Density of Nd2Zr2O7 (Fd-3m) as a function of share of Nd replaced by La

The task is to find the share of Nd replaced by La at which Nd2Zr2O7 (Fd-3m) has a density of 6.328 g/cm³, within 0.020 g/cm³. The runs use PBEsol in VASP. Runs can be made only at 0, 25, 50, 75 and 100 %. Settings in between cannot be run.

Start at 75 %. Result: 6.226 g/cm³. The result is below the target. To find the direction, a second run is made at 50 %. Result: 6.316 g/cm³. That meets the tolerance, and the search stops after two runs.